# On the biaxial strain in the (110) plane at which Pb2SeS (P4/mmm) attains a set density

The search concerns Pb2SeS (P4/mmm): which biaxial strain in the (110) plane gives a density of 8.154 g/cm³, within 0.040 g/cm³? It is carried out with LDA in SIESTA 5.4.2. Calculations are possible at -2.4, -1.2, 0, +1.2 and +2.4 % and at no other setting.

First, -1.2 % is tried, giving 8.350 g/cm³.

The value so far is too high. Since stretching a crystal usually lowers its density, 0 % was run next. It gave 8.168 g/cm³. This result lies within the tolerance, so no further runs are needed. Total: two runs.